## Which of the crystals of space group R3m that contain sulfur has the wanted band gap

Which of 13 crystals of space group R3m that contain sulfur has a band gap of 0.8 eV, within 0.1 eV? The band gap is calculated with rSCAN in VASP, one candidate at a time. Before these calculations, the structures had already been relaxed with PBEsol.

For every candidate, the mean atomic mass is already known:

```
candidate   mean atomic mass (u)
ZnCdSeS                     72.2
Zn3Cd2S5                    58.1
Sn4Te3SeS4                  88.7
GeSnTeS                     87.8
Cd7Se2S5                    78.9
CdHgSeS                    106.0
Hf4SeS7                     84.8
Hg2SeS                     128.1
MgCdSeS                     61.9
Cd5Te2SeS2                  96.0
Pb5Te2SeS2                 143.4
Hg7Se2S5                   123.0
Zn5Se2S3                    58.1
```

In earlier results for crystals of space group R3m that contain sulfur, those with a higher mean atomic mass mostly had a smaller band gap. This rule shapes which candidate comes next.

We start with Zn5Se2S3. The calculation gives 2.2 eV.

This is above the target. A candidate with a higher mean atomic mass should help, and CdHgSeS has one, at 106.0 u. Its result is 0.2 eV.

A straight line through the last two results puts the target at a mean atomic mass of about 91.6 u. Of the candidates left, Sn4Te3SeS4 comes nearest, at 88.7 u. It gives 0.0 eV.

Against expectation, the result for Sn4Te3SeS4 drifts away from the target. So the mean atomic mass is only part of the picture. The search carries on. Since the value fell short of the target, the next candidate was MgCdSeS, with a lower mean atomic mass of 61.9 u. Its result was 1.9 eV.

Following a straight line through the last two points leads to a mean atomic mass of about 77.4 u. Among the remaining crystals, Cd7Se2S5 is closest, at 78.9 u. It yields 1.1 eV.

Drawing a straight line through the last two results suggests a mean atomic mass of about 85.3 u. Next is Hf4SeS7, which comes nearest with 84.8 u. It returns 0.7 eV.

This crystal matches 0.8 eV closely enough. The search is over.